Which of 11 films with (10-10) faces had a surface energy of 1.8 J/m², within 0.1 J/m²? To find out, we calculated the surface energy of one candidate at a time, using PET-OMat-S in UPET.

The mean nearest-neighbour distance of each candidate was already known from earlier calculations. We listed these values in the table below.

```
candidate	crystal structure	film	mean nearest-neighbour distance (Å)
VMoAs2(10-10)	P-3m1	8.6 Å	2.46
Co2PtSi6(10-10)	P-3m1	9.9 Å	2.31
MgTe(10-10)	wurtzite	15.8 Å	2.78
Ti(10-10)	hcp	10.2 Å	2.85
AlGa5N6(10-10)	P31m	4.8 Å	1.87
MgSiN2(10-10)	R-3m	4.1 Å	1.84
TaNb2C3(10-10)	P-3m1	5.4 Å	2.07
CuAuSb2(10-10)	P-3m1	3.7 Å	2.67
HfSi(10-10)	NiAs type	6.5 Å	2.67
Co3Mo(10-10)	P6_3/mmc	8.8 Å	2.45
Hf3CN2(10-10)	P-3m1	5.5 Å	2.08
```

Our choice was guided by earlier results for films with (10-10) faces. In those, a larger mean nearest-neighbour distance had mostly come with a lower surface energy.

The search started with Co3Mo(10-10). The calculation gave 2.8 J/m².

This was too high, so next we chose a crystal with a larger mean nearest-neighbour distance: Ti(10-10), whose mean nearest-neighbour distance is 2.85 Å. It gave 1.8 J/m².

Since this matched the target of 1.8 J/m² closely enough, we had found the crystal we wanted.